# Finding the biaxial strain in the (0001) plane that gives MoP (WC type) the wanted density

Our goal here: a density of 7.556 g/cm³ for MoP (WC type), within 0.020 g/cm³, by choosing the right biaxial strain in the (0001) plane. All runs are done with PBEsol in VASP. Runs can only be done at the following settings: -2, -1, 0, +1 and +2 %.

Starting at 0 %, we obtain 7.451 g/cm³. We know that stretching a crystal usually lowers its density. With the current value too low, that points towards −1 %, and the run there gives 7.553 g/cm³. That is close enough to 7.556 g/cm³, and the search ends after two runs.